Finding a crystal with a given electron affinity among films with (110) faces

The aim was to find, among 12 films with (110) faces, one whose electron affinity is 4.798 eV to within 0.100 eV, calculating candidates one after another with PBEsol in Quantum ESPRESSO. The band gap of every candidate is available from earlier calculations and is collected here.

| candidate | crystal structure | film | band gap (eV) |
|---|---|---|---|
| CsSrCl3(110) | Cmcm | 16.5 Å | 4.77 |
| Cd2As2O7(110) | C2/m | 10.9 Å | 1.92 |
| YVO4(110) | I4_1/amd | 10.1 Å | 2.75 |
| Pb3TeSe2(110) | I4/mmm | 12.5 Å | 0.70 |
| NaPN2(110) | I-42d | 10.5 Å | 2.94 |
| Ba2YNbO6(110) | Fm-3m | 5.9 Å | 2.39 |
| Sc2Al5N7(110) | – | 11 Å, Sc at the surface | 1.61 |
| GaAs(110) | zinc blende | 6.0 Å | 0.17 |
| InCuSe2(110) | I-42d | 6.1 Å | 0.62 |
| SrCaPBr(110) | P4/mmm | 9.2 Å | 0.53 |
| LiCl(110) | rock salt | 9.0 Å | 5.06 |
| Be3Te2O(110) | – | 12 Å, O at the surface | 0.64 |

For films with (110) faces, earlier results show a smaller electron affinity mostly where the band gap is larger, so this trend guides the search. The first candidate is LiCl(110), whose electron affinity comes out as 1.537 eV. This is too low, so we turned to a crystal with a smaller band gap: Pb3TeSe2(110), whose band gap is 0.70 eV, gives 3.743 eV. Too low, so a smaller band gap was needed next. GaAs(110), with a band gap of 0.17 eV, yields 4.840 eV. The target, 4.798 eV, is thus matched within the tolerance, and the search ends with this crystal after three runs.